### Searching crystals of space group Cm that contain carbon for a target mean nearest-neighbour distance

The goal is to find, among 13 crystals of space group Cm that contain carbon, one with a mean nearest-neighbour distance of 2.0623 Å ± 0.0200 Å. Each candidate is calculated with PBE in VASP. The candidates and their known mean atomic masses are listed here.

```
candidate,mean atomic mass (u)
NbSiC2,36.25
SiSnC,52.94
TaNb5CN2,76.17
Zr3Hf3CN5,74.27
Rb4Si2GeCS2,54.68
GePb6C5,114.66
HfVSi8C10,28.71
Ti7TaSiC3,48.34
Si3C2,21.66
HfTiCN,63.09
Ta2NbMoC4,74.85
Si7Sn2C3,39.17
Si7Ge2Sn2C,49.27
```

Among crystals of space group Cm that contain carbon, a higher mean atomic mass has mostly gone with a larger mean nearest-neighbour distance in earlier results. The search uses this to pick candidates. The search begins with Rb4Si2GeCS2, whose mean nearest-neighbour distance is 2.5608 Å. That is too high, so a crystal with a lower mean atomic mass comes next: Si3C2, with a mean atomic mass of 21.66 u. It gives 1.8561 Å. From a linear estimate, the target lies at a mean atomic mass of about 31.32 u. Among the candidates left, HfVSi8C10 is closest with 28.71 u, giving 1.9072 Å. The last two results, on a straight line, reach the target at a mean atomic mass of about 50.11 u. We take Si7Ge2Sn2C (49.27 u), the nearest remaining, and get 2.2714 Å. A straight line through the two latest results suggests a mean atomic mass of about 37.47 u. The next run is for NbSiC2, at 36.25 u, and gives 1.9356 Å. A linear estimate from the last two results points to a mean atomic mass near 41.16 u. The closest remaining candidate is Si7Sn2C3, at 39.17 u, with a result of 2.0487 Å. The search therefore ends here, with this crystal as the one sought.